Using the unnamed code with r2SCAN+D3(BJ), we calculate the maximum gap near the Fermi level of 12 niobium-doped crystals, one at a time, looking for a value of 4.3 eV within 0.1 eV. From previous calculations we already know the distance to the site's neighbours of each candidate. These values are collected in the following table.

```
candidate  crystal structure                      defect  mean distance to neighbours (Å)
GeO2                P4_12_12  Nb-doped, cell of 24 atoms                           1.8703
Ge3N4                   P31c  Nb-doped, cell of 28 atoms                           1.9739
W2Se3S                  P3m1  Nb-doped, cell of 24 atoms                           2.5074
WTeSe                  P-6m2  Nb-doped, cell of 24 atoms                           2.7605
ZnTe             zinc blende  Nb-doped, cell of 32 atoms                           2.7586
LiTaO3                   R3c  Nb-doped, cell of 40 atoms                           2.1815
Zr3HfO8                P-4m2  Nb-doped, cell of 48 atoms                           2.0037
HfTiO4                 I-4m2  Nb-doped, cell of 30 atoms                           1.9963
SiS2               CdI2 type  Nb-doped, cell of 27 atoms                           2.4515
InSe                P6_3/mmc  Nb-doped, cell of 32 atoms                           2.6105
MoSeS                  P-6m2  Nb-doped, cell of 24 atoms                           2.4506
WMoTe2Se2               P3m1  Nb-doped, cell of 24 atoms                           2.6616
```

In earlier results for niobium-doped crystals, crystals with a larger distance to the site's neighbours have usually had a smaller maximum gap near the Fermi level. The search makes use of this trend. First, Nb-doped SiS2 is calculated, giving a maximum gap near the Fermi level of 0.9 eV. The result is below the target, so we move to a crystal with a smaller distance to the site's neighbours. We choose Nb-doped GeO2 (1.8703 Å), which gives 4.3 eV. This is the crystal we were looking for, so the search stops here.